The question here is at which biaxial strain in the (001) plane the Fermi velocity of ZrNbN2 (P4/mmm) reaches 8.83 ×10⁵ m/s, within 0.03 ×10⁵ m/s. I answer it with calculations using PBEsol in GPAW. The calculations can be set up at -4.5, -3, -1.5 and 0 %, and at no other settings.

Starting at -4.5 %, the calculation gives 9.51 ×10⁵ m/s. The starting point was the extreme setting, and the value it produced was too high. Because no setting lies further out, the remaining candidates are all on one side. Running -3 % gives 9.24 ×10⁵ m/s.

That moved toward the target without reaching it. Going further, to -1.5 %, gives 8.99 ×10⁵ m/s. A linear estimate from the last two points puts the target near -0.5 %. I run at 0 %, the closest setting, and get 8.85 ×10⁵ m/s. That is close enough to the target of 8.83 ×10⁵ m/s, and the search stops after four runs.